The aim here is to find the biaxial strain in the plane normal to [111] at which the shortest interatomic distance of SrTiO3 (cubic perovskite) reaches 1.919 Å, within 0.001 Å. The calculations use LDA in the unnamed plane-wave code. Only the settings -2.5, -2, -1.5, -1, -0.5 and 0 % were available for the calculations.

Our first run is at 0 %, and it comes out at 1.927 Å. The value so far is too high. Since stretching a crystal usually moves its atoms apart, the next setting should lie on the side that corrects this, so we try -1.5 %, which gives 1.915 Å. A straight line through the last two runs reaches the target at about -1.00 %. The nearest available setting is -1 %, which gives 1.919 Å. That is close enough to the target of 1.919 Å, and the search stops after three runs.

To keep track of them, the runs are listed here in the same order in which they were done.

| strain (%) | shortest distance (Å) |
|---|---|
| 0 | 1.927 |
| -1.5 | 1.915 |
| -1 | 1.919 |